Finding the biaxial strain in the (010) plane at which AlInSbP (Pmm2) reaches a target volume per atom

Our aim is to find the biaxial strain in the (010) plane at which AlInSbP (Pmm2) has a volume per atom of 27.287 Å³, within 0.060 Å³. To this end we carry out a series of PBE calculations in GPAW 26.7.0. We should keep in mind that runs are possible only at -1.5, -0.75, 0, +0.75 and +1.5 %.

Our first run is made at 0 % and returns 27.811 Å³. So far the result is too high. Physics tells us that stretching a crystal usually gives it more volume, and following that hint we move to −0.75 %, where the value comes out at 27.529 Å³.

By a linear estimate from the last two runs, the target should lie at about −1.39 %. The run at −1.5 %, the nearest setting available, gives 27.256 Å³. This meets the target of 27.287 Å³ within the tolerance, which brings the search to an end.